Our goal was a density of 7.092 g/cm³, within 0.004 g/cm³, for Bi2S3 (R-3m). The question was which strain along [11-20] under uniaxial stress gave this, and we found out by calculation with PBEsol+D3(BJ) in SIESTA. We restricted ourselves to -2, -1, 0, +1 and +2 %, because no calculations could be carried out at any other setting.

We started at +2 % and got 7.002 g/cm³. We were too low at this stage. Since stretching a crystal usually lowers its density, we moved to 0 %, on the side that should correct this. That run gave 7.044 g/cm³. From the last two points, a straight line gave about −2.3 % for the target. The nearest available setting was −2 %. It gave 7.091 g/cm³. That was close enough, and the search ended here.